At what biaxial strain in the (001) plane does the volume per atom of WMoSi4 (P2) reach 13.50 Å³, to within 0.05 Å³? We answer this with calculations using PBEsol in Quantum ESPRESSO. Only the settings -3, -1.5, 0, +1.5 and +3 % can be computed. Intermediate values are not available.

At 0 % the calculation gives 13.25 Å³. As the current value is too low and stretching a crystal usually gives it more volume, the search moves to +1.5 %. This gives 13.53 Å³. We are within the tolerance, so the search is complete.